How the share of Al replaced by Ga controls the band gap of AlCdAsSe (R3m)

We want the share of Al replaced by Ga at which AlCdAsSe (R3m) has a band gap of 0.598 eV, give or take 0.050 eV. To find it we run r2SCAN calculations with VASP 6.6.1. What we have to work with is a fixed set of settings, namely 0, 33.3, 66.7 and 100 %.

We start at 0 %, which gives 1.607 eV. The first run lay at the limit of the available settings, and its value is too high. Of the settings left, 66.7 % is taken next. The result is 0.964 eV. That moved the right way but not far enough, so we go further, to 100 %, and get 0.580 eV. That is close enough, and with three runs made the search is finished. For exactly 0.598 eV, interpolation between the runs gives about 98.4 %.